## A wanted ionisation energy among films that contain silicon

One candidate at a time, PBE0@PBE calculations in GPAW give the ionisation energy of 12 films that contain silicon until one reaches 10.04 eV, within 0.20 eV. The crystal structures were relaxed beforehand with r2SCAN.

Earlier calculations give the band gap of each candidate:

| candidate | crystal structure | film | band gap (eV) |
|---|---|---|---|
| Si5Ge(100) | Imm2 | 5.8 Å, H-capped | 2.9 |
| SiGe(100) | Ama2 | 3.9 Å, H-capped | 3.5 |
| HfSiC2(11-20) | R3m | 6.6 Å | 2.3 |
| Si2Ge3Sn(010) | Imm2 | 12.1 Å, H-capped | 1.9 |
| SiGeO4(110) | C222_1 | 5.0 Å | 7.1 |
| LiSi2N3(110) | Cmc2_1 | 13.8 Å | 5.8 |
| ZrSiC2(10-10) | P6_3mc | 8.5 Å | 1.4 |
| ZrSiO4(110) | I4_1/amd | 7.0 Å | 7.0 |
| ZnSi2SnO6(001) | C2/c | 5.1 Å | 6.0 |
| Si2Sn(100) | I-4m2 | 4.1 Å, H-capped | 2.8 |
| SiGe5(010) | Imm2 | 18.2 Å, H-capped | 1.8 |
| SnSiO4(100) | P-42_1m | 4.5 Å | 5.3 |

For films that contain silicon, a larger band gap has mostly come with a higher ionisation energy in earlier results, and the choice uses this.

1. First up: Si2Ge3Sn(010). Result: 4.82 eV.
2. Below target, so ZrSiO4(110) is chosen for its larger band gap of 7.0 eV. It yields 9.41 eV.
3. To bring the value up, the next candidate has a larger band gap: SiGeO4(110) (7.1 eV). It returns 10.15 eV.

SiGeO4(110) meets the target with 10.15 eV, after three runs.